This section determines the strain along [11-20] under uniaxial stress at which the minimum direct gap of AlInP2 (R3m) equals 1.22 eV to within 0.01 eV, using rev-vdW-DF2 calculations in CP2K. The set of settings at which runs are possible is limited to 0, +0.75, +1.5 and +2.25 %.

The search begins at 0 %, where the value is 1.34 eV. The search began at an extreme of the available settings. The value obtained there was too high, which leaves only settings on one side. Of these, +1.5 % is taken next and gives 1.26 eV. The straight line through the two most recent results meets the target at roughly +2.25 %. At +2.25 %, the nearest setting that can be used, the calculation gives 1.22 eV. With this result inside the tolerance, the search ends.

The table below lists every run from the preceding description, ordered by time of execution.

| strain (%) | minimum direct gap (eV) |
|---|---|
| 0 | 1.34 |
| 1.5 | 1.26 |
| 2.25 | 1.22 |